# Search for the biaxial strain in the (0001) plane that gives SiGe (P-3m1) a target band gap

The question is at which biaxial strain in the (0001) plane the band gap of SiGe (P-3m1) reaches 0.239 eV, within 0.020 eV. Calculations with HSE06 in PySCF 2.15.1 answer it. Before these calculations, all structures were relaxed with r2SCAN. Only the settings 0, +1, +2 and +3 % are available for runs.

A first run at 0 % gives 0.694 eV. Run 1 used the outermost setting. The value was above the target. Settings past this end do not exist. The search therefore continues inward with +1 %. This run gives 0.550 eV. A linear estimate from the last two runs gives about +3.2 %. The closest setting available is +3 %. The run there gives 0.236 eV. This lies within the tolerance. The search ends after three runs.